Which of 11 crystals of space group R3m that contain nitrogen has a band gap of 1.044 eV, within 0.090 eV? Candidates are calculated one by one with LDA in Quantum ESPRESSO. Structures were relaxed beforehand with PBEsol.

Available beforehand: mean atomic mass for every candidate.

| candidate | mean atomic mass (u) |
|---|---|
| TiSi2N4 | 22.9 |
| GaIn4N5 | 59.9 |
| Ge2SnN4 | 45.7 |
| ZnGeN2 | 41.5 |
| Hf2V2N3 | 71.6 |
| ZrSi2N4 | 29.1 |
| ScAlN2 | 25.0 |
| YScIn2N4 | 52.4 |
| HfSi2N4 | 41.5 |
| Zr2Hf2N3 | 83.1 |
| HfTiCN | 63.1 |

Among crystals of space group R3m that contain nitrogen, earlier results link a higher mean atomic mass to a smaller band gap in most cases. The search uses this to pick the next candidate.

Run 1, HfSi2N4: 2.315 eV. The result is above target, so HfTiCN, with a higher mean atomic mass of 63.1 u, is next. It gives 0.000 eV. The last two points, joined by a straight line, reach the target at mean atomic mass ≈ 53.4 u. Next YScIn2N4 (52.4 u): 0.991 eV. That matches the target of 1.044 eV, so this crystal is the answer. Search closed after three runs.